You wanted to know what biaxial strain in the (0001) plane brings the in-plane stress of GaInN2 (P3m1) to 2.6 GPa, give or take 0.5 GPa. I ran r2SCAN calculations in VASP 6.6.1 to find out. I should mention that I'm limited to -1.5, -0.75, +0.75 and +1.5 %, and runs at any other setting aren't possible.

I started at -0.75 %, which gave -2.4 GPa.

Because more stretching needs more tensile stress, a value that is too low tells you which side of the range to search. I therefore went to +1.5 % and got 4.4 GPa.

Drawing a straight line through the last two results gives about +0.90 % for the target. The closest setting I could use was +0.75 %, and there the result was 2.3 GPa.

That falls within the tolerance, so no further runs were needed.